To establish the biaxial strain in the (001) plane at which the volume per atom of Zr2Al3Ga3 (I-4m2) equaled 16.945 Å³ to within 0.040 Å³, a series of PBEsol calculations was run in VASP. Only the settings -1.6, -0.8, 0, +0.8 and +1.6 % were available for the calculations.

The search began at 0 %, which gave 16.755 Å³. Because stretching a crystal usually gives it more volume and the last result was too low, the search proceeded to +1.6 %. This run gave 17.153 Å³. Drawing a straight line through the last two points gave an estimate of about +0.76 %. The nearest available setting was +0.8 %, which gave 16.954 Å³. The result was accordingly accepted as matching the target of 16.945 Å³, and the search was stopped.